Goal of this search: a density of 5.75 g/cm³ for Mg2GaNi3 (R-3m), with a tolerance of 0.01 g/cm³. The setting varied is strain along [1-100] under uniaxial stress. Calculations use SevenNet-l3i5 in SevenNet. We may pick from 0, +1.5, +3 and +4.5 %. No other setting can be run.

The search begins at 0 %, with a result of 5.85 g/cm³. Here the result is too high. It is known that stretching a crystal usually lowers its density. Following this, we try +1.5 %. It yields 5.82 g/cm³. The linear estimate from the last two runs is +5.0 %. Nearest to that is +4.5 %, which gives 5.75 g/cm³. That is close enough to 5.75 g/cm³. The search stops after three runs.